Finding the right biaxial strain in the (001) plane for a chosen density in YSc5GaN7 (Cm)

Calculations with PBEsol, run in VASP, are used to find the biaxial strain in the (001) plane that brings the density of YSc5GaN7 (Cm) to 4.93 g/cm³, allowing 0.01 g/cm³ either way. The choice is limited, as the calculations can be carried out only at 0, +0.8, +1.6 and +2.4 %.

A first calculation at 0 % comes out at 4.98 g/cm³.

Because stretching a crystal usually lowers its density, a value that is too high points towards +0.8 %. Running that setting yields 4.93 g/cm³.

Close enough to the target of 4.93 g/cm³, that result ends the search.